**A crystal with a chosen bulk modulus among crystals of space group P6_3/mmc**

The question is which of 11 crystals of space group P6_3/mmc has a bulk modulus of 92.47 GPa, to within 4.00 GPa. We answer it with WC calculations in SIESTA 5.4.2, one candidate at a time. For each candidate, the mean nearest-neighbour distance is known from earlier calculations and appears in the table below.

| candidate | mean nearest-neighbour distance (Å) |
|---|---|
| Li2S | 2.49 |
| ZrAs | 2.69 |
| CsBr | 3.50 |
| Li2HgPb | 2.86 |
| Si | 2.36 |
| LaCuO2 | 1.96 |
| RbTlTe2 | 3.22 |
| LuMg2 | 3.23 |
| BaAgBi | 3.12 |
| Al | 2.83 |
| Li3As | 2.56 |

Earlier results for crystals of space group P6_3/mmc show that those with a larger mean nearest-neighbour distance mostly have a lower bulk modulus, and this trend guides the choice among the candidates.

The search begins with LuMg2, which yields 38.98 GPa. Since the result is too low, the next candidate has a smaller mean nearest-neighbour distance. For Li3As (2.56 Å), we obtain 37.97 GPa. The calculation for Li3As runs against the rule of thumb and moves away from the target, so factors besides mean nearest-neighbour distance play a role. We continue. Being below the target, this points to a crystal with a smaller mean nearest-neighbour distance, and LaCuO2, at 1.96 Å, yields 114.70 GPa. Since the result is too high, the next candidate has a larger mean nearest-neighbour distance. For Si (2.36 Å), we obtain 91.22 GPa. This crystal is the one sought, and the search ends.